Using PBEsol in VASP, we calculate the density of 16 crystals of space group Pmma one at a time until one reaches 9.297 g/cm³, within 0.400 g/cm³.

The table below gives the mean atomic mass of each candidate, which is already known.

| candidate | mean atomic mass (u) |
|---|---|
| Ni2BC | 35.1 |
| LaTiNO2 | 46.6 |
| AlAg | 67.4 |
| NbCd | 102.7 |
| LiSbTe2 | 96.0 |
| TiMoN2 | 43.0 |
| GeSn | 95.7 |
| Nb3V | 82.4 |
| IrMo | 144.1 |
| ZrTiGe2 | 71.1 |
| HfTiSiGe | 81.8 |
| ZnCuO2 | 40.2 |
| TiPt | 121.5 |
| WGeO5 | 48.1 |
| Fe3Co | 56.6 |
| PtRe | 190.6 |

For crystals of space group Pmma, earlier results indicate that the mean atomic mass and the density mostly rise together, with a higher mean atomic mass going with a higher density. We let this guide the search.

The search starts with Nb3V, for which the result is 8.335 g/cm³. The result is too low, so we pick GeSn, which has a higher mean atomic mass of 95.7 u. Its calculation gives 5.554 g/cm³. The result for GeSn does not follow the expected trend and lies further from the target. So the mean atomic mass is not all that counts, and the search goes on. Since the result is below the target, we turn to a crystal with a higher mean atomic mass, namely TiPt (121.5 u). It gives 13.365 g/cm³. A linear estimate based on the last two results gives a mean atomic mass of about 108.1 u, and NbCd, with 102.7 u, is closest among the remaining candidates. Its result is 9.221 g/cm³. This is the crystal we were looking for, so the search ends here after four runs.